Which of 10 films that contain manganese has a surface energy of 0.603 J/m² within 0.080 J/m²? To answer this, the surface energy was calculated candidate by candidate using PBEsol in GPAW. The mean nearest-neighbour distance of each candidate, taken from earlier calculations, is listed below.

| candidate | crystal structure | film | mean nearest-neighbour distance (Å) |
|---|---|---|---|
| YMnSi(100) | P4/nmm | 9.7 Å | 2.51 |
| TiVMnCo(110) | P4mm | 8.2 Å | 2.37 |
| MnNi2Sn(110) | Heusler | 6.3 Å | 2.51 |
| V2MnCo(110) | P4/mmm | 8.1 Å | 2.38 |
| MnZnCdTe3(010) | Imm2 | 6.6 Å | 2.65 |
| TaMnGe4(100) | C2/m | 12.4 Å | 2.60 |
| Mn2AgPdAs2(001) | P-4m2 | 19.5 Å | 2.61 |
| BaMn2Sb2(101) | I4/mmm | 8.4 Å | 2.67 |
| Mn2GaB(010) | Pmn2_1 | 12.9 Å | 2.10 |
| MnTe2(001) | Pa-3 | 6.3 Å | 2.57 |

Within films that contain manganese, earlier results link a larger mean nearest-neighbour distance to a lower surface energy in most cases. The candidates were chosen on this basis.

The calculation for YMnSi(100), taken first, yields 1.836 J/m². Too high. Moving to a larger mean nearest-neighbour distance, the next candidate is BaMn2Sb2(101) (2.67 Å), which yields 0.587 J/m². This crystal is the one sought, and the search ends after two runs.